**Finding the biaxial strain in the (11-20) plane that sets the volume per atom of KIn9Ni2 (P6/mmm)**

Goal: find the biaxial strain in the (11-20) plane that gives KIn9Ni2 (P6/mmm) a volume per atom of 24.397 Å³, to within 0.050 Å³. Each run is a PET-OMat-S calculation in UPET 0.3.1. Calculations exist for -2, -1, 0, +1 and +2 % and for no other settings.

At 0 %, the first run gives 24.944 Å³.

The value so far is too high. Since stretching a crystal usually gives it more volume, the next setting is −2 %. It gives 24.409 Å³.

The value is close enough. The search ends after two runs.